### Screening crystals of space group R3m for a given maximum zone-centre phonon frequency without LO shift

Here 12 crystals of space group R3m are screened for a maximum zone-centre phonon frequency without LO shift of 2195.7 cm⁻¹, within 20.0 cm⁻¹. The maximum zone-centre phonon frequency without LO shift of each candidate is computed separately with r2SCAN in the unnamed plane-wave code. The table below lists the mean nearest-neighbour distance for each candidate. The values come from earlier calculations.

| candidate | mean nearest-neighbour distance (Å) |
|---|---|
| TiNbMoC2 | 2.13 |
| In5AsP3N | 2.45 |
| Al4GaAsP4 | 2.38 |
| CdS | 2.54 |
| AlGa3InN5 | 1.94 |
| Ga2In5As7 | 2.57 |
| Ga7As6P | 2.43 |
| ScAlSb2O6 | 1.96 |
| CdO | 2.19 |
| Ga5SbAs3P | 2.44 |
| CuCSN | 1.47 |
| ZnBe3Te2S2 | 2.28 |

Among crystals of space group R3m, a larger mean nearest-neighbour distance mostly goes with a lower maximum zone-centre phonon frequency without LO shift, as earlier results show. The search uses this to choose the next candidate.

The first candidate is In5AsP3N. Its maximum zone-centre phonon frequency without LO shift comes out as 506.6 cm⁻¹. Being below the target, this calls for a candidate with a smaller mean nearest-neighbour distance. CuCSN, at 1.47 Å, gives 2200.5 cm⁻¹. The result meets the target of 2195.7 cm⁻¹ within the tolerance. This crystal is the one sought, and the search ends after two runs.